Adjustment of biaxial strain in the (010) plane to reach a specified density for ZrHf2Ti2N5 (Cm)

For ZrHf2Ti2N5 (Cm), the biaxial strain in the (010) plane yielding a density of 9.14 g/cm³ to within 0.03 g/cm³ is sought. PBE calculations with VASP 6.6.1 are used for this purpose. Only the settings -2.4, -1.2, 0, +1.2 and +2.4 % were accessible to the calculations.

A value of 9.23 g/cm³ results from the initial calculation at 0 %. +1.2 % was tried next, because the value so far was too high and stretching a crystal usually lowers its density. It gave 9.07 g/cm³. No setting meets the tolerance. The neighbouring settings 0 % and +1.2 % give results either side of the target of 9.14 g/cm³, but neither lies close enough. The nearer is +1.2 %, with 9.07 g/cm³, and a straight line between the two results reaches 9.14 g/cm³ at about +0.7 %.